**Target volume per atom of AlN (wurtzite): determination of the required share of Al replaced by Ga**

For AlN (wurtzite), the share of Al replaced by Ga giving a volume per atom of 11.076 Å³ within 0.040 Å³ is located with PBEsol calculations in VASP 6.6.1. Runs are restricted to 0, 33.3, 66.7, 83.3 and 100 %, and no other settings can be used.

At 0 %, a value of 10.460 Å³ is obtained. The opening run at the outermost setting gave too low a value. The search was accordingly continued on the only side left, with 33.3 %, for which 10.760 Å³ was obtained. Linear estimation from the last two runs gives about 68 %. The run is made at 66.7 %, the closest available, with the result 11.057 Å³. The target of 11.076 Å³ is thus met within the tolerance, and the search is concluded after three runs.